Screening crystals of two elements for longitudinal speed of sound

Among 13 crystals of two elements, one with a longitudinal speed of sound of 4.20 km/s within 0.10 km/s is sought. Candidates are calculated one after another using PBEsol in VASP. From earlier calculations, the candidates have the following values of mean nearest-neighbour distance.

```
candidate           mean nearest-neighbour distance (Å)
NiH (rock salt)                                    1.84
PbBr2 (Pnma)                                       2.98
Ag3Pd (Cu3Au type)                                 2.83
Ta3W (Fm-3m)                                       2.81
CdPt (WC type)                                     2.84
PtTe2 (Pa-3)                                       2.71
ZrHg3 (Cu3Au type)                                 3.09
Ta2Re3 (R-3m)                                      2.72
V3Au (Pm-3n)                                       2.47
Fe3Ni (Fm-3m)                                      2.43
TiNb (CsCl type)                                   2.79
LaCl3 (P6_3/m)                                     2.92
Si7C (P-4m2)                                       2.21
```

Earlier calculations on crystals of two elements indicate that mean nearest-neighbour distance and longitudinal speed of sound mostly move in opposite directions: a larger mean nearest-neighbour distance usually accompanies a lower longitudinal speed of sound. The candidates are chosen accordingly.

The search begins with Ta3W, whose longitudinal speed of sound comes out as 4.36 km/s. As the result exceeds the target, the next candidate has a larger mean nearest-neighbour distance. This is Ag3Pd, at 2.83 Å, which gives 4.14 km/s. With its result inside the tolerance, this crystal is the one sought, and no further candidates are examined.